# Search for a target elastic constant C13 among crystals of three elements

The elastic constant C13 of 8 crystals of three elements is calculated one candidate at a time, with optB88-vdW in VASP, until one comes within 4.00 GPa of 43.53 GPa. The table below lists the volume per atom of each candidate as obtained in earlier calculations.

```
candidate	volume per atom (Å³)
CuPd2Sn (P4/mmm)	15.80
Sn2TeSe (R-3m)	30.24
GaBP2 (P-4m2)	15.94
Pb3SeS2 (P-3m1)	27.71
GeCO4 (I-4)	11.13
AuPd2Sn (P4/mmm)	17.31
WSiGe (I4mm)	14.77
Pb2TeSe (R-3m)	32.29
```

Earlier results for crystals of three elements show that a larger volume per atom mostly goes with a lower elastic constant C13. This tendency guided the choice of candidates.

Pb2TeSe is calculated first and gives 35.83 GPa. The value falls short of the target. The next candidate therefore has a smaller volume per atom: Sn2TeSe, at 30.24 Å³, which gives 34.80 GPa. For Sn2TeSe, the value departs from the target against the expected trend. This shows that other factors besides the volume per atom play a part. The search continues. Since the result is too low, Pb3SeS2 is chosen next for its smaller volume per atom of 27.71 Å³. Its calculated value is 43.04 GPa. Its value lies within the tolerance, and it is thus the crystal sought.